At which share of Ga replaced by Al does LiGaO2 (R-3m) reach a lattice parameter c of 14.186 Å, within 0.010 Å? We answer this with PBEsol calculations in VASP 6.6.1. Any run has to use one of 0, 33.3, 66.7 and 100 %.

The first run, at 66.7 %, gives 14.279 Å.

Too high so far. To find the right direction, a second run at 33.3 % is made, giving 14.359 Å.

The last step did not help, so the other side is tried at 100 %, giving 14.188 Å.

The target of 14.186 Å is thus met within the tolerance after three runs.